# Screening of crystals of space group Imm2 for a target minimum direct gap

Among 10 crystals of space group Imm2, one with a minimum direct gap of 2.6 eV, within 0.1 eV, was sought. The minimum direct gap was calculated for one candidate at a time with VASP 6.6.1 at the PBEsol level.

The table below gives the formation energy of each candidate, as obtained in earlier calculations.

```
candidate	formation energy (eV/atom)
Al3Ga2AsP4	-0.4723
Al2GaIn2P5	-0.3818
YSc3AlN5	-1.7698
Sn2Pb4Bi2O13	-1.3074
SiGe9	0.0044
Sc2AlIn2N5	-0.9377
MgZn2Se2S	-0.8909
Al2GaIn2Sb5	-0.0914
ScAl2GaO6	-2.8648
Al2GaIn2As5	-0.3051
```

The selection is guided by earlier results for crystals of space group Imm2, in which a higher formation energy mostly went with a smaller minimum direct gap. A first calculation for MgZn2Se2S gave 1.7 eV. Since the last result was too low, a candidate with a lower formation energy was taken. For Sn2Pb4Bi2O13 (-1.3074 eV/atom), 1.4 eV was obtained. Against expectation, the value for Sn2Pb4Bi2O13 lies further from the target. Evidently the formation energy does not determine the outcome alone. The search was continued. Since the last result was too low, a candidate with a lower formation energy was taken. For ScAl2GaO6 (-2.8648 eV/atom), 2.6 eV was obtained. This crystal is therefore the one that was sought, and the search is ended.